The aim is to find the strain along [111] under uniaxial stress at which the uniaxial stress of Cr2CdSe4 (spinel) reaches 0.8 GPa, within 0.2 GPa. Calculations with PBE in VASP answer this. The available runs cover the settings -2, -1, +1 and +2 %. No other setting can be run.

A first calculation is made at +2 %. It yields 1.7 GPa. The last result was too high. The correction follows from the fact that more stretching needs more tensile stress. The next run was made at -1 %. This gave -0.8 GPa.

Following a straight line through the two latest results, the target should lie near +0.9 %. The run is made at +1 % and yields 0.8 GPa. This value is within the tolerance. The search ends after three runs.